The target here is a lattice parameter a of 7.1256 Å for K2S (antifluorite), accepted within 0.0300 Å. Runs at different values of the pressure are calculated with PBEsol in Quantum ESPRESSO 7.5 until one meets it. Only the settings 0, 2, 4, 6 and 8 GPa can be computed.

A first run is made at 0 GPa. It gives 7.3109 Å. The current result is too high. Since pressure usually shortens the lattice parameters, the next setting is chosen on the side that corrects this, which is 4 GPa. It gives 6.9742 Å. From the last two runs, a linear estimate puts the target at about 2.2 GPa. The run is made at 2 GPa, the nearest available setting, and gives 7.1159 Å. This value matches 7.1256 Å within the tolerance, which ends the search.